Search over biaxial strain in the (001) plane for a chosen strain normal to the plane of CuO (P4_2/mmc)

I want to know at which biaxial strain in the (001) plane the strain normal to the plane of CuO (P4_2/mmc) reaches 0.77 %, within 0.20 %. I answer this with SevenNet-l3i5 calculations in SevenNet 0.13.0. The available runs cover -2.4, -1.2, +1.2 and +2.4 % and nothing in between.

At -2.4 % the result is 1.84 %.
At this point the value was too high, and it is known that a crystal that is stretched in a plane usually gets thinner across it. Following that, I tried -1.2 %, which gave 0.91 %.
This result meets the target within the tolerance, and two runs were enough.